## Search among crystals that contain lead for a target formation energy

PBEsol calculations in GPAW are run one candidate at a time to find which of 14 crystals that contain lead has a formation energy of −1.63 eV/atom, within 0.09 eV/atom. For every candidate, the mean atomic mass is known in advance:

```
candidate,mean atomic mass (u)
Hf2PbC (P6_3/mmc),144
Pb5As (R32),185
Rb2SnPbCl6 (P4/m),71
HgPb2H6 (I4/mmm),69
Nb6SnPb (Pm-3),110
NiPbBi2O6 (R3),78
Si3Pb2 (C2/m),100
TiPbBi2O6 (Pmm2),77
SnPbBi2O6 (R32),84
TlPbI2Br (Pmmm),149
Ba3ZrPb2O9 (P-3m1),71
CaAlPbBiO6 (F-43m),58
Cs2SnPbBr6 (Fm-3m),107
HfZn2PbO6 (R3),61
```

In earlier results for crystals that contain lead, crystals with a higher mean atomic mass mostly show a higher formation energy, and the candidates are chosen accordingly.

Starting with Ba3ZrPb2O9, the formation energy comes out as −2.32 eV/atom. Since the result is too low, Si3Pb2 is chosen for its higher mean atomic mass (100 u). It gives 0.32 eV/atom. Using a straight line through the last two results, the target mean atomic mass is about 79 u. Among the remaining candidates NiPbBi2O6 is closest, at 78 u, and yields −1.00 eV/atom. Since the result is too high, TiPbBi2O6 is chosen for its lower mean atomic mass (77 u). It gives −1.65 eV/atom. Here the result falls within the tolerance, identifying this crystal as the one looked for.